Which of these 14 crystals that contain gallium has a band gap of 1.05 eV, within 0.10 eV? We calculate the band gap one candidate at a time with LDA in SIESTA. Before these calculations, we relaxed all structures with PBEsol.

For guidance we have the mean atomic mass of all candidates, as follows:

| candidate | mean atomic mass (u) |
|---|---|
| ScGaCu2O4 (P-3m1) | 38.22 |
| BaZnGaPt (R3m) | 116.88 |
| Cs4VGaAs4 (I222) | 95.20 |
| GaIn3Cu4O8 (P2/m) | 49.77 |
| Li2GaInO4 (C2/m) | 32.80 |
| YSc3GaN5 (Cm) | 36.35 |
| AlGa2As3 (Cc) | 65.20 |
| Y4GaN5 (R-3m) | 49.54 |
| ScGaN2 (Pmc2_1) | 35.67 |
| Ga3AlN4 (R-3m) | 36.52 |
| Nb2GaCo3 (P6_3/mmc) | 72.06 |
| GaPtRe2 (Pmmm) | 159.31 |
| MgMn6Ga6 (P6/mmm) | 59.41 |
| ScGa3O6 (R3) | 35.01 |

Earlier results for crystals that contain gallium show that those with a higher mean atomic mass mostly have a smaller band gap. We use this to guide the choice.

The first candidate is Y4GaN5, and it gives 0.43 eV.

Since we fell short, the next candidate is Li2GaInO4, whose mean atomic mass is lower at 32.80 u. It comes out at 2.84 eV.

That is too high, so we moved to a crystal with a higher mean atomic mass: Ga3AlN4, at 36.52 u. It gives 1.07 eV.

That does it. Ga3AlN4 gives 1.07 eV, which meets the target of 1.05 eV, after three runs in total.